**Searching crystals of space group P4/mmm that contain mercury for a chosen Fermi velocity**

We look for a crystal among 11 crystals of space group P4/mmm that contain mercury whose Fermi velocity is 5.2 ×10⁵ m/s, within 0.2 ×10⁵ m/s. The Fermi velocity is calculated with PBE, using GPAW, for one candidate after the other. From earlier calculations, the candidates have the following values of mean nearest-neighbour distance.

```
candidate  mean nearest-neighbour distance (Å)
CdHgO2                                    2.42
NaHgCl2                                   2.86
HgSnTeS                                   2.93
NiHg                                      2.73
GaHgTeSe                                  2.93
Ni2HgSi                                   2.50
HgPd                                      2.89
HgSnTeSe                                  3.00
HgPt                                      2.91
NiCu2Hg                                   2.68
Hg2TeSe                                   2.99
```

For crystals of space group P4/mmm that contain mercury, a larger mean nearest-neighbour distance has mostly gone together with a higher Fermi velocity in earlier results, and this helps us decide which candidate to try. The search starts with GaHgTeSe, which gives 8.0 ×10⁵ m/s. The value lies above the target. We therefore choose a crystal with a smaller mean nearest-neighbour distance, namely NiCu2Hg (2.68 Å), which gives 5.1 ×10⁵ m/s. This crystal is the one we were looking for, so the search ends after two runs.